Locating a wanted density among crystals with the cubic Laves structure

Among 12 crystals with the cubic Laves structure, the aim is to find a crystal with a density of 12.1 g/cm³, within 0.5 g/cm³. The calculations use PBE in VASP and treat one candidate at a time.

The candidates are listed below together with their known mean atomic masses.

```
candidate	mean atomic mass (u)
Ta2Au	186.29
Sn2Pb	148.21
K2Ta	86.38
NaTi2	39.57
Li2Au	70.28
Zr2Ge	85.03
Os2W	188.10
Ag2Au	137.57
LuY2	117.59
Ni2N	43.80
Ta2Ga	143.87
ZrIr2	158.55
```

Among crystals with the cubic Laves structure, a higher mean atomic mass has mostly gone with a higher density in earlier results, and the search uses this as a guide.

Starting with ZrIr2, the calculation gives 15.4 g/cm³.

The result is too high. Turning to a lower mean atomic mass, the next candidate is LuY2 (117.59 u), which gives 5.9 g/cm³.

The last two results, joined by a straight line, point to a mean atomic mass of about 144.32 u. Running Ta2Ga (143.87 u), the nearest remaining, gives 12.3 g/cm³.

This crystal is the one that was looked for, and the search ends after three runs.